We look for the share of P replaced by As that gives B2SbP (P3m1) a lattice parameter c of 5.762 Å, within 0.006 Å. Each run is a PBE calculation in VASP. The available settings are 0, 33.3, 66.7 and 100 %. No other values can be used.

The search starts at 100 %, with a result of 5.893 Å.

The result of the first run, at an end setting, is too high. This leaves settings on one side only. So 66.7 % is the next choice. It gives 5.847 Å.

We draw a straight line through the last two results. It meets the target at about 5 %. We run at 0 %, the closest setting we have, and get 5.764 Å.

This lies within the tolerance. The search took three runs.